Which of 9 crystals of space group I4/mmm has a density of 2.66 g/cm³, within 0.08 g/cm³? To answer this, the candidates are calculated one at a time with PBE in the unnamed plane-wave code. The candidates and their known values of mean atomic mass are shown below.

| candidate | mean atomic mass (u) |
|---|---|
| Cd3TeSe2 | 103.8 |
| GaB2 | 30.4 |
| La2Y2O | 94.3 |
| Mg3Cd2Se5 | 69.3 |
| SrAl4Bi2 | 87.6 |
| Al2B2N | 17.9 |
| As2Se | 76.3 |
| Hf2B | 122.6 |
| In2TeH2 | 71.9 |

Earlier results for crystals of space group I4/mmm show that those with a higher mean atomic mass mostly have a higher density. This guides the choice. The first calculation is for La2Y2O. Its density is 5.18 g/cm³. The result is too high. The next candidate is Mg3Cd2Se5, with a lower mean atomic mass of 69.3 u. It gives 5.21 g/cm³. The result for Mg3Cd2Se5 goes the wrong way. The mean atomic mass is therefore not the only factor. The search continues. Because the last result exceeds the target, GaB2 is taken next for its lower mean atomic mass of 30.4 u. Its result is 4.42 g/cm³. Since this is too high, Al2B2N is chosen next. Its mean atomic mass, 17.9 u, is lower. It gives 2.66 g/cm³. The value is close enough to 2.66 g/cm³. This crystal is therefore the answer.